**Strain along [100] under uniaxial stress as a handle on the volume per atom of AlInSbP (P-4m2)**

Let's find, for AlInSbP (P-4m2), the strain along [100] under uniaxial stress at which the volume per atom is 26.908 Å³, allowing 0.020 Å³ either way. The calculations are done with PBEsol in VASP 6.6.1. The runs available to us cover -3, -2, -1 and 0 %, and nothing in between.

First we try -2 %, which gives 26.789 Å³.

Here is the reasoning. The value is too low, and stretching a crystal usually gives it more volume. Following that, we pick 0 % and get 27.028 Å³.

A straight line through the last two runs hits the target at about -1.0 %. The nearest available setting is -1 %, and there we get 26.904 Å³.

Here the result is inside the tolerance, and the search is done after three runs.

All the runs just described are collected below, in the order they were carried out.

```
strain (%)  volume per atom (Å³)
-2                        26.789
0                         27.028
-1                        26.904
```